We look among 12 crystals with the cubic perovskite structure for one with a Debye temperature of 463.1 K, within 9.0 K. The Debye temperature is calculated for one candidate at a time, with PET-OMat-S in UPET 0.3.1. For each candidate, the known mean atomic mass is given below.

| candidate | mean atomic mass (u) |
|---|---|
| SrMoO3 | 46 |
| SrRuO3 | 47 |
| YCoO3 | 39 |
| CsCaF3 | 46 |
| TlBiO3 | 92 |
| YVO3 | 38 |
| CsMnF3 | 49 |
| CsPbI3 | 144 |
| KVH3 | 19 |
| KNbH3 | 27 |
| TaAgO3 | 67 |
| SrHfO3 | 63 |

This trend holds for crystals with the cubic perovskite structure in earlier results: a higher mean atomic mass mostly means a lower Debye temperature. It guides the next choice.

A first calculation, for CsMnF3, gives 317.1 K.

Since this is too low, a crystal with a lower mean atomic mass is taken next: KVH3, with a mean atomic mass of 19 u, which gives 521.2 K.

By a straight line through the last two points, the target lies near a mean atomic mass of 28 u. We take KNbH3, with 27 u, and obtain 468.5 K.

This crystal is the one sought, and the search stops.